## Searching among point defects in crystals that contain nitrogen for a chosen defect formation energy

We seek a crystal with a defect formation energy of 5.21 eV, within 0.30 eV, among 16 point defects in crystals that contain nitrogen. Each candidate is calculated in turn with PBE, using Quantum ESPRESSO. Earlier calculations give the maximum shift of a host atom of each candidate. The values are listed below.

```
candidate	crystal structure	defect	max. shift of a host atom (Å)
YSc2In2N5	R3m	Y-on-In antisite (site 1 of 2), cell of 30 atoms	0.052
Sc4InN5	C2/m	Li interstitial, cell of 31 atoms	0.287
B4PN3	P-43m	P-on-N antisite, cell of 64 atoms	0.231
Ti2AlN	P6_3/mmc	C interstitial, cell of 33 atoms	0.179
Ga5InN6	P3m1	N vacancy (site 1 of 6), cell of 35 atoms	0.093
Al5GaIn2N8	P3m1	N vacancy (site 8 of 8), cell of 47 atoms	0.313
ZrTiN2	R-3m	Zr-on-Ti antisite, cell of 28 atoms	0.053
Sc2AlN3	P-3m1	Al vacancy, cell of 47 atoms	0.121
ScN	rock salt	N vacancy, cell of 53 atoms	0.084
Si3Ge3N8	R-3m	N vacancy (next to 3 Ge and 1 Si), cell of 27 atoms	0.030
Al3Ga2InN6	P3m1	Ga-on-Al antisite (site 1 of 3), cell of 36 atoms	0.059
TaNO	P2_1/c	O interstitial, cell of 25 atoms	0.203
Mg2Mn2N	P4/mmm	Mn vacancy (10-fold site), cell of 29 atoms	0.082
YSc2N3	P-3m1	Sc vacancy (site 2 of 3), cell of 35 atoms	0.171
AlGa3In2N6	Cm	Al interstitial, cell of 37 atoms	1.026
ZrHf3N4	I4/mmm	C interstitial, cell of 33 atoms	1.429
```

Earlier work on point defects in crystals that contain nitrogen links the maximum shift of a host atom to the defect formation energy. Where the maximum shift of a host atom is larger, the defect formation energy is mostly higher as well. This guides the selection.

First, the N vacancy in ScN is examined. Its defect formation energy is -0.73 eV. The value falls short of the target, so the search moves to a larger maximum shift of a host atom. The next candidate, the Al interstitial in AlGa3In2N6, has 1.026 Å. It yields 5.28 eV. This crystal is therefore the one sought, and the search ends.